A search among crystals that contain indium for a given band gap

To find a crystal among 11 crystals that contain indium whose band gap equals 2.3 eV within 0.1 eV, we calculated the band gap candidate by candidate using PBEsol in the unnamed plane-wave code. The candidates and their volume per atom, taken from earlier calculations, are summarised in the following table.

| candidate | volume per atom (Å³) |
|---|---|
| InCl3 (ReO3 type) | 31.78 |
| In2Sb (P6_3/mmc) | 26.23 |
| In2Ge2O7 (C2/m) | 13.01 |
| In2O3 (R-3c) | 12.75 |
| AlGaInBAs4 (P1) | 21.57 |
| TlInTe2 (I4/mcm) | 31.48 |
| In2Si2O7 (C2/m) | 12.02 |
| Al3InN4 (P1) | 11.56 |
| AgInTe2 (I-42d) | 33.02 |
| InSb3 (Cu3Au type) | 26.43 |
| GaIn3N4 (Pm) | 14.37 |

The choice of candidates was guided by earlier results for crystals that contain indium, in which a larger volume per atom mostly goes together with a smaller band gap. For the first candidate, InCl3, we obtain a band gap of 0.0 eV. As the value lies below the target, the search continued with In2Ge2O7, which has a smaller volume per atom of 13.01 Å³ and gives 2.0 eV. The value falls short of the target, and we therefore selected Al3InN4, whose volume per atom of 11.56 Å³ is smaller. Its calculation gives 2.3 eV. This candidate is accordingly the crystal in question, which brought the search to an end.